Which biaxial strain in the (001) plane gives NaAgO (half-Heusler) a minimum optical phonon frequency of 138 cm⁻¹? We accept results within 2 cm⁻¹. The calculations use UPET with PET-MAD-S 1.6. Only a fixed set of settings can be used. These are -2, -1, 0, +1 and +2 %.

The first run, at 0 %, gives 127 cm⁻¹. This lies below the target. A second run at +2 % shows the direction. It gives 102 cm⁻¹. Fit a straight line to the last two points. It predicts the target at about -0.9 %. So we try -1 %, which gives 139 cm⁻¹. It is within the tolerance. So three runs were enough to reach the target.